Among 10 crystals of space group P3_121, we look for a minimum direct gap of 5.036 eV, within 0.200 eV, and run PBE0@PBE in GPAW 26.7.0 on one candidate at a time. The crystal structures stem from an earlier PBEsol relaxation. The table lists the mean atomic mass of each candidate, which is already known.

```json
[
  {"candidate": "SiO2", "mean atomic mass (u)": 20},
  {"candidate": "AlPO4", "mean atomic mass (u)": 20},
  {"candidate": "BPO4", "mean atomic mass (u)": 18},
  {"candidate": "SrLi2SiO4", "mean atomic mass (u)": 24},
  {"candidate": "SnO2", "mean atomic mass (u)": 50},
  {"candidate": "CO2", "mean atomic mass (u)": 15},
  {"candidate": "Li2SiPbO4", "mean atomic mass (u)": 39},
  {"candidate": "GeO2", "mean atomic mass (u)": 35},
  {"candidate": "AlAsO4", "mean atomic mass (u)": 28},
  {"candidate": "CaLi2SiO4", "mean atomic mass (u)": 18}
]
```

The search draws on earlier results for crystals of space group P3_121, in which the minimum direct gap is mostly smaller where the mean atomic mass is higher.

We begin with BPO4, which gives 10.190 eV. The result exceeds the target. We therefore pick SnO2, whose mean atomic mass is higher at 50 u, and obtain 4.019 eV. Too low. The next candidate, Li2SiPbO4, has a lower mean atomic mass (39 u) and yields 5.075 eV. It is the crystal the search is after, so no further candidate is checked.